The electron affinity should be 3.350 eV, within 0.100 eV. Candidates: 11 films that contain oxygen, calculated in turn with HSE03 in the unnamed code. The crystal structures had been relaxed with PBEsol before these calculations.

Known band gaps of the candidates, from earlier calculations:

| candidate | crystal structure | film | band gap (eV) |
|---|---|---|---|
| Y2Si2O7(110) | C2/m | 16.1 Å | 5.61 |
| ZrSeO(001) | P2_13 | 11.6 Å | 2.13 |
| ZrTiO4(100) | Pmn2_1 | 3.9 Å | 5.66 |
| Sc2TiSiO7(010) | Cm | 8.7 Å | 5.43 |
| Li2NbBiO6(11-20) | R-3 | 5.2 Å | 2.41 |
| Li10V3Al5Co2O20(100) | – | 10 Å, Co at the surface | 0.38 |
| MgCdO2(10-10) | R-3m | 4.5 Å | 0.22 |
| ScZnGaO4(11-20) | R3m | 8.2 Å | 3.94 |
| ScInO3(11-20) | R3c | 10.8 Å | 3.26 |
| ZnCdO2(11-20) | P3m1 | 5.1 Å | 2.29 |
| TiO2(001) | P4_2/mnm | 8.8 Å | 3.81 |

For films that contain oxygen, earlier results link band gap and electron affinity: where the band gap is larger, the electron affinity is mostly smaller. This sets the order of the search.

Starting with ZrTiO4(100): 2.852 eV.

To bring the value up, Sc2TiSiO7(010) is chosen for its smaller band gap (5.43 eV). Result: 1.871 eV.

The result for Sc2TiSiO7(010) moved away from the target, against the rule of thumb. Band gap is not all that counts. The search continues. To bring the value up, Li2NbBiO6(11-20) is chosen for its smaller band gap (2.41 eV). Result: 5.280 eV.

Linear estimate: target near band gap 4.12 eV. ScZnGaO4(11-20), at 3.94 eV, is closest among those left and gives 2.806 eV.

From the last two results on a straight line, the target lies at about 3.60 eV in band gap. The run on TiO2(001) (3.81 eV) gives 3.396 eV.

This crystal meets the target within the tolerance. The search stops here.